### Finding the share of Cl replaced by Br that gives ZrHfCl6 (P-31m) its target volume per atom

We want the share of Cl replaced by Br at which the volume per atom of ZrHfCl6 (P-31m) comes to 25.57 Å³, give or take 0.20 Å³, and we are finding it with rev-vdW-DF2 in VASP. For now, the set of settings we can run is limited to 0, 16.7, 66.7 and 83.3 %.

Starting from 16.7 %, we get 26.55 Å³.

Too high so far. To see which way the value moves, we ran a second point at 0 % and got 25.69 Å³.

This is close enough to the target of 25.57 Å³, and we stop after two runs.